### Finding a wanted minimum direct gap among crystals of space group Imm2 that contain sulfur

I sought, among 15 crystals of space group Imm2 that contain sulfur, a crystal with a minimum direct gap of 1.61 eV within 0.10 eV. The minimum direct gap was computed with HSE06@PBE in GPAW 26.7.0, one candidate at a time. Before these calculations, I relaxed the structures with a different method, PBEsol.

I list here the mean atomic mass of the candidates, a quantity already available for all of them.

| candidate | mean atomic mass (u) |
|---|---|
| CaZn2SeS2 | 52 |
| Mg2HgSeS2 | 65 |
| Cd4HgS5 | 81 |
| MgZn2S3 | 42 |
| Zn2CdSeS2 | 64 |
| Cd2HgSe2S | 103 |
| MgCd2S3 | 58 |
| Hf2SeS3 | 89 |
| Zn5TeSe2S2 | 68 |
| MgCd2SeS2 | 65 |
| MgZn2SeS2 | 50 |
| Sn2SeS3 | 69 |
| Cd2HgS3 | 87 |
| Zn3TeSeS | 72 |
| Zn2BeSeS2 | 47 |

To choose among the candidates, I rely on a trend seen in earlier results for crystals of space group Imm2 that contain sulfur: where the mean atomic mass is higher, the minimum direct gap is mostly smaller.

The search starts with Hf2SeS3. Its minimum direct gap is 1.06 eV.

Since the value falls short of the target, the next candidate should have a lower mean atomic mass. I chose Zn3TeSeS (72 u) and obtained 2.05 eV.

A linear estimate from the last two results places the target near a mean atomic mass of 80 u. The closest remaining candidate is Cd4HgS5 (81 u), which gives 1.66 eV.

That matches the target of 1.61 eV, and the search among the crystals is complete.